Pt2Si (P6_3/mmc): setting the change in volume per atom by pressure

Sought here is the pressure that gives Pt2Si (P6_3/mmc) a change in volume per atom of −5.548 % within 0.300 %. The values come from PBEsol in GPAW. At settings other than 4, 8, 12 and 16 GPa, no runs can be done.

A first calculation at 16 GPa returns −6.984 %. With the first run at a limit of the range and its value too low, the remaining choices all lie on one side. The run at 8 GPa yields −3.835 %. Drawing a straight line through the last two points puts the target near 12.4 GPa, so 12 GPa comes next and gives −5.471 %. This falls within the tolerance, so the search for −5.548 % ends with three runs.